Out of 10 crystals that contain aluminium, the aim was to find one with a minimum direct gap of 1.5 eV, allowing 0.2 eV. Candidates were calculated one after another with HSE12s in VASP. We took the crystal structures as previously relaxed with r2SCAN. Before any runs were made, the mean atomic mass of every candidate was available, and the table listed it.

| candidate | mean atomic mass (u) |
|---|---|
| Sc2AlGaN4 (P3m1) | 30.3 |
| AlGaSe5 (I-4) | 70.2 |
| AlGaIn2N4 (P3m1) | 47.8 |
| Al2CuAgO4 (P-6m2) | 36.2 |
| LaAlO3 (R-3c) | 42.8 |
| Al4SbAs3 (Amm2) | 56.8 |
| AlGaSbAs (R3m) | 73.3 |
| La2ScAlO6 (R-3) | 44.6 |
| Al2AgAuO4 (P-6m2) | 52.9 |
| La2AlInO6 (R-3) | 51.6 |

Among crystals that contain aluminium, earlier results showed that the minimum direct gap was mostly smaller where the mean atomic mass was higher. The search followed this trend. The first candidate was Al2AgAuO4, whose minimum direct gap came out as 2.9 eV. Being too high, the result led to the choice of Al4SbAs3, a crystal with a higher mean atomic mass of 56.8 u, which yielded 1.4 eV. This crystal met the target within the tolerance, and the search ended after two runs.